Target: minimum direct gap of ZrRuN2 (R-3m) equal to 0.654 eV (tolerance 0.005 eV). Varied: strain along [11-20] under uniaxial stress. Method: LDA (VWN), FLEUR. All structures had been relaxed beforehand using PBEsol. The permitted settings are -3, -1.5, 0, +1.5 and +3 %. No other values can be requested.

At 0 %, the first calculation yields 0.698 eV. Since the result exceeds the target and one run cannot show the trend, +1.5 % is tried next. Result: 0.701 eV. Since the last step went the wrong way, -1.5 % is tried on the other side. Result: 0.652 eV. This value meets the target within the tolerance, and the search is finished after three runs. An exact value of 0.654 eV corresponds, by interpolation, to about -1.43 %.